Finding a crystal with a target surface energy among films that contain strontium

We screen 9 films that contain strontium for a surface energy of 2.612 J/m², allowing 0.020 J/m², with sequential SevenNet-0+D3(BJ) calculations in SevenNet. The following table collects the mean nearest-neighbour distance of each candidate as obtained in earlier calculations.

| candidate | crystal structure | film | mean nearest-neighbour distance (Å) |
|---|---|---|---|
| Sr2ZrTiO6(100) | I4/m | 11.2 Å | 2.0619 |
| Sr3Ca2O5(010) | C2/m | 5.2 Å | 2.3616 |
| SrSnN2(100) | P4/nmm | 8.0 Å | 2.1819 |
| SrB6(110) | Pm-3m | 11.8 Å | 1.8800 |
| SrTiO3(100) | I4/mcm | 8.3 Å | 2.0115 |
| Sr2ZnBiP(010) | P2_1/m | 6.7 Å | 2.6501 |
| SrO(110) | rock salt | 3.6 Å | 2.3126 |
| Sr2HfSnO6(100) | I4/m | 11.5 Å | 2.1302 |
| Sr2TiSnO6(100) | I4/m | 11.2 Å | 2.0618 |

The choice of candidates follows a trend seen in earlier results for films that contain strontium. In these, a larger mean nearest-neighbour distance usually comes with a lower surface energy.

We start with Sr2ZnBiP(010) and obtain a surface energy of 0.827 J/m².

The result lies below the target, which points to SrB6(110) with its smaller mean nearest-neighbour distance of 1.8800 Å. It yields 2.626 J/m².

The crystal thus meets the target of 2.612 J/m², and no further candidate is needed.